We searched for the biaxial strain in the (001) plane at which Nb2CrWN4 (Amm2) had a mean nearest-neighbour distance of 2.1483 Å, allowing a deviation of 0.0020 Å. All runs used PBEsol in VASP 6.6.1. We could only run calculations at -2, -1, 0, +1 and +2 %, so we limited the search to these settings.

We began with a run at 0 %, which gave 2.1444 Å. We were too low at this stage. Since stretching a crystal usually moves its atoms apart, we moved to +2 %, on the side that should correct this. That run gave 2.1584 Å. The last two runs defined a straight line, which met the target at about +0.6 %. We chose +1 % as the nearest setting, and it gave 2.1530 Å. We had run out of settings to try. The two neighbouring settings 0 % and +1 % bracketed the target of 2.1483 Å, yet both missed the tolerance. Of the two, 0 % came closer, giving 2.1444 Å. A linear estimate between them put the target at roughly +0.5 %.